Among 11 crystals of two elements, we look for one whose density is 5.526 g/cm³, give or take 0.200 g/cm³, using PBE in the unnamed plane-wave code to calculate one candidate after another.

The mean atomic masses of all candidates are known from the start:

```
candidate  structure  mean atomic mass (u)
SbBr          P6/mmm                 100.8
SiBi       rock salt                 118.5
B3I2            P4mm                  57.2
TiOs2       fluorite                 142.8
B3C            Im-3m                  11.1
MgH           P4/mmm                  12.7
BAs2             R3m                  53.6
Cu5Mo         P6/mmm                  68.9
Sc5Mo          F-43m                  53.5
Ti6Ge         P4/mmm                  51.4
Al2Rh           Cmmm                  52.3
```

Earlier results for crystals of two elements show that those with a higher mean atomic mass mostly have a higher density. This guides the choice of the next candidate.

1. Calculated first, B3I2 yields a density of 4.928 g/cm³.
2. Since the result is too low, the search turns to Cu5Mo, whose mean atomic mass is higher at 68.9 u. Its result is 5.267 g/cm³.
3. The value falls short, which calls for a higher mean atomic mass. Next comes SiBi, with 118.5 u, and it yields 7.744 g/cm³.
4. The result lies above the target. We move to a crystal with a lower mean atomic mass, SbBr (100.8 u), and get 5.553 g/cm³.

This is the crystal the search was looking for, found after four runs.